I want to find which of 9 crystals of space group R-3c that contain carbon has a band gap of 1.924 eV, within 0.200 eV. I calculate the band gap for one candidate at a time with HSE06@PBE in GPAW. The structures are not relaxed at this level. I took them from a PBEsol relaxation done beforehand. I list the known mean atomic mass of every candidate here:

| candidate | mean atomic mass (u) |
|---|---|
| CaCO3 | 20.02 |
| Ga2C3N6 | 23.59 |
| CdCO3 | 34.48 |
| ZnCO3 | 25.08 |
| CaSe3C | 57.80 |
| CaCS3 | 29.65 |
| MgCO3 | 16.86 |
| SrCO3 | 29.53 |
| In2C3N6 | 31.79 |

Among crystals of space group R-3c that contain carbon, a higher mean atomic mass has mostly gone with a smaller band gap in earlier results, so I let that guide the choice.

Candidate 1 is Ga2C3N6. Result: 2.975 eV. Above target. Next candidate: SrCO3, mean atomic mass 29.53 u, which is higher. It gives 6.651 eV. The rule of thumb fails for SrCO3: the result moved away from the target. There is more to it than the mean atomic mass. To bring the value down I chose CaSe3C, whose mean atomic mass of 57.80 u is higher. Its result is 1.898 eV. That matches 1.924 eV within tolerance, so I have my crystal.